For SnAsSe3 (single layer), the aim was to find the strain along the line at right angles to a shortest lattice vector under uniaxial stress at which the film height reaches 3.795 Å, to within 0.008 Å. The calculations were made with SevenNet-l3i5 in SevenNet 0.13.0. Please keep in mind that the runs are restricted to 0, +1.2, +2.4 and +4.8 %.

The calculation at 0 %, the first of the series, gave 3.779 Å.

+2.4 % was tried next, because the first run, made at the end of the range of settings, gave a value that was too low and left candidates on one side only. It gave 3.827 Å.

A linear estimate based on the last two runs gives about +0.8 %, so I took the nearest available setting, +1.2 %. It gave 3.798 Å.

As this is within the tolerance, no further runs were needed. The search took three runs in total.